# Cd4Te3Se (Amm2): setting the transverse speed of sound by share of Te replaced by S

The question is which share of Te replaced by S brings the transverse speed of sound of Cd4Te3Se (Amm2) to 1.530 km/s, within 0.010 km/s. Calculations with PET-OMAD-S in UPET answer it. Runs are possible only at 0, 33.3, 66.7 and 100 %.

First setting: 66.7 %. Result: 1.673 km/s. The value exceeds the target. One run cannot show which way to go. A second run at 33.3 % gives 1.576 km/s.

The last step helped but fell short. At 0 %, further along, the result is 1.530 km/s. This is within the tolerance. The search ends.